The task is to find, among 14 crystals of four elements, a crystal with a minimum direct gap of 3.885 eV, to within 0.200 eV. Each candidate is calculated separately with HSE06 in VASP 6.6.1. The crystal structures were relaxed with PBEsol before these calculations. Below, the candidates are listed with their known mean atomic mass.

<table>
<tr><th>candidate</th><th>structure</th><th>mean atomic mass (u)</th></tr>
<tr><td>CsKNiF6</td><td>F-43m</td><td>38</td></tr>
<tr><td>Al2InAs2N</td><td>I-4m2</td><td>55</td></tr>
<tr><td>Y2VInO7</td><td>Cm</td><td>41</td></tr>
<tr><td>Li2HfMoO6</td><td>R3</td><td>38</td></tr>
<tr><td>Ba2CeSnO6</td><td>P4/mmm</td><td>63</td></tr>
<tr><td>HfSnPb2O6</td><td>I4mm</td><td>81</td></tr>
<tr><td>GePb4TeSe4</td><td>R3m</td><td>134</td></tr>
<tr><td>AlGaAg2O4</td><td>P-3m1</td><td>47</td></tr>
<tr><td>YScGa2N4</td><td>Pm</td><td>41</td></tr>
<tr><td>Bi2Sb2Te3S3</td><td>Cm</td><td>114</td></tr>
<tr><td>CaZnSbF</td><td>P4/nmm</td><td>62</td></tr>
<tr><td>ScAl2Ga3As6</td><td>P3m1</td><td>63</td></tr>
<tr><td>BaZr2PbO6</td><td>Amm2</td><td>62</td></tr>
<tr><td>Zn2CdTeS2</td><td>P3m1</td><td>72</td></tr>
</table>

For crystals of four elements, earlier results link a higher mean atomic mass to a smaller minimum direct gap in most cases. The choice of candidates follows this rule.

We start with BaZr2PbO6 and obtain a minimum direct gap of 5.128 eV.

We need a lower value and therefore a higher mean atomic mass. The next candidate, HfSnPb2O6 (81 u), yields 3.829 eV.

This is the crystal the search was looking for.